Finding a chosen maximum zone-centre phonon frequency without LO shift among crystals of space group Pm that contain antimony

This entry searches 9 crystals of space group Pm that contain antimony for one with a maximum zone-centre phonon frequency without LO shift of 210 cm⁻¹, within 7 cm⁻¹. Each candidate is calculated in turn with PBE in VASP.

The table below lists the bulk modulus of each candidate, taken from earlier calculations.

```
candidate,bulk modulus (GPa)
Al2GaSb2As,52.3
TaSbO5,177.3
In4SbAsP2,48.7
Al4SbAs2P,65.0
Ga4SbAsP2,61.3
Cs3KAg2Sb2,13.8
In4SbAs2P,46.9
GaIn3SbAs3,46.0
Ga3In3SbAs5,50.7
```

In earlier results for crystals of space group Pm that contain antimony, the ones with a higher bulk modulus mostly had a higher maximum zone-centre phonon frequency without LO shift as well. This serves as a guide for the search.

1. First up is Al4SbAs2P, with a result of 389 cm⁻¹.
2. That is too high, so the next candidate has a lower bulk modulus: GaIn3SbAs3, with 46.0 GPa. It gives 220 cm⁻¹.
3. To bring the value down, a crystal with a lower bulk modulus is needed. Cs3KAg2Sb2, with a bulk modulus of 13.8 GPa, gives 177 cm⁻¹.

After three runs, the search ends without a match. The results so far and the rule that guided the search point to a bulk modulus between 13.8 GPa and 46.0 GPa, but none of the untried candidates falls in that range. The closest result was that of GaIn3SbAs3, at 220 cm⁻¹.